Search over share of Te replaced by P for the target transverse speed of sound of LaTe (rock salt)

The question is which share of Te replaced by P gives LaTe (rock salt) a transverse speed of sound of 2.23 km/s, within 0.04 km/s. It was answered by calculations with PBEsol in Quantum ESPRESSO 7.5. Bear in mind that we can only look at 25, 50, 75 and 100 %, since those are the settings for which runs can be done here.

Starting from 100 %, the first result is 2.94 km/s. The first run sat at one end of the available settings and its value came out too high. That leaves only the settings on one side, so the next run uses 50 %, which gives 2.50 km/s. A straight line through the last two runs reaches the target at about 19 %. The nearest available setting is 25 %, which gives 2.22 km/s. That is close enough to the target of 2.23 km/s, and the search ends.

Each run discussed above appears in the table below, in the order it was performed.

```
share replaced (%)	transverse speed of sound (km/s)
100	2.94
50	2.50
25	2.22
```